To find a crystal with an elastic constant C11 of 97 GPa (tolerance 4 GPa) among 9 crystals of space group R3m, we calculated candidates individually with PBE+D3(BJ) in VASP 6.6.1.

Values of the mean nearest-neighbour distance from earlier calculations are available for all candidates and are collected in the table below.

| candidate | mean nearest-neighbour distance (Å) |
|---|---|
| In2PBr | 2.71 |
| NbS2 | 2.46 |
| ReTeS | 2.50 |
| InTe | 2.83 |
| MoTeSe | 2.60 |
| CeZrS2O2 | 2.36 |
| BiSbS3 | 2.73 |
| BiSbTe2Se | 3.02 |
| BiAsTe2S | 2.87 |

For crystals of space group R3m, earlier results indicate that the elastic constant C11 is mostly lower where the mean nearest-neighbour distance is larger. This served as a guide in the search.

We began with BiSbTe2Se, whose elastic constant C11 comes out as 83 GPa. The result falls short of the target. Moving to a smaller mean nearest-neighbour distance, we calculated BiAsTe2S (2.87 Å) and obtained 95 GPa. Since its value matches the target of 97 GPa within the tolerance, this crystal is the one that was looked for.